Search for a given mean nearest-neighbour distance among crystals of two elements

The question addressed here is which of 13 crystals of two elements has a mean nearest-neighbour distance of 2.830 Å, within 0.040 Å. The mean nearest-neighbour distance is calculated for one candidate at a time with PBE in VASP.

The mean atomic mass of each candidate is already known and is listed in the following table.

```
candidate          mean atomic mass (u)
AuSb2 (fluorite)                    147
ScFe5 (P6/mmm)                       54
In3Ag (I4/mmm)                      113
AgSn (CsCl type)                    113
MnNi (CsCl type)                     57
NiO (zinc blende)                    37
Be12Pt (I4/mmm)                      23
Nb3V (Fm-3m)                         82
YSe (rock salt)                      84
PtIr (CsCl type)                    194
TaO2 (rutile)                        71
Cu2S (F-43m)                         53
Sc3Al (P6_3/mmc)                     40
```

In crystals of two elements, a higher mean atomic mass has usually been associated with a larger mean nearest-neighbour distance. This observation, limited to crystals of two elements, guides the order in which candidates are examined.

The search begins with NiO, for which the calculation gives 1.942 Å.

The value lies below the target. The next candidate is therefore In3Ag, with a higher mean atomic mass of 113 u, and its calculation yields 3.248 Å.

Joining the last two results by a straight line indicates a mean atomic mass of roughly 89 u for the target. The nearest remaining candidate is YSe (84 u), which gives 2.885 Å.

A linear estimate from the last two results puts the target near a mean atomic mass of 80 u. Of the candidates still available, Nb3V, at 82 u, is closest, and its calculation yields 2.806 Å.

This crystal thus satisfies the condition of the search, which ends here.